### Looking through films that contain chlorine for a given band gap

Among 12 films that contain chlorine, one is sought whose band gap is 5.03 eV within 0.20 eV. Calculations with PBE in GPAW 26.7.0 are run on one candidate after another. Here is the mean nearest-neighbour distance of each candidate, from earlier calculations.

```
candidate,crystal structure,film,mean nearest-neighbour distance (Å)
Ge4Cl(0001),–,"13 Å, H-capped, Cl at the surface",2.366
CsKCl2(110),–,"9 Å, Cs at the surface",3.167
K4NaCl5(100),C2/m,6.4 Å,2.865
BaCl2(111),fluorite,4.3 Å,3.220
Li5I3Cl2(110),–,"11 Å, Cl at the surface",2.667
BaHfCCl(11-20),R3m,3.6 Å,2.376
CuAgCl2(11-20),P3m1,5.9 Å,2.333
LiAg3Cl4(100),C2/m,6.4 Å,2.526
Na3BrCl2(11-20),P-6m2,4.0 Å,2.670
Sn3Cl(0001),–,"12 Å, H-capped, Cl at the surface",2.612
AgCl(001),rock salt,11.2 Å,2.780
CuCl(10-10),wurtzite,9.9 Å,2.286
```

For films that contain chlorine, the mean nearest-neighbour distance and the band gap have mostly risen together in earlier results. So we pick candidates with that in mind. First up is CuCl(10-10), with a band gap of 1.24 eV. The last result sits below the target. Next comes K4NaCl5(100), with its larger mean nearest-neighbour distance of 2.865 Å, and it gives 3.02 eV. That is below the target. A crystal with a larger mean nearest-neighbour distance should help, so BaCl2(111) (3.220 Å) is next, giving 5.01 eV. Found it after three runs. The search ends.